# Choosing the number of layers at which SnO (P4/nmm) attains a required band gap

For SnO (P4/nmm), which number of layers gives a band gap of 0.5 eV, within 0.1 eV? We answer this with calculations in VASP, using rVV10. The geometries were not relaxed with the method used here but beforehand with PBE+D3(BJ). Runs are possible at 1, 2, 3 and 5 layers and at no other settings.

The first run, at 2 layers, gives 1.0 eV.

This is above the target. With only one result, the direction is not yet known, so a second run at 1 layer is needed. It yields 2.9 eV.

The last step led away from the target, so we change direction and run at 5 layers. The result is 0.2 eV.

The target lies between the results at 2 layers and at 5 layers, so the next run is at 3 layers, between the two. It gives 0.5 eV.

The value lies inside the tolerance, so the search finishes with four runs.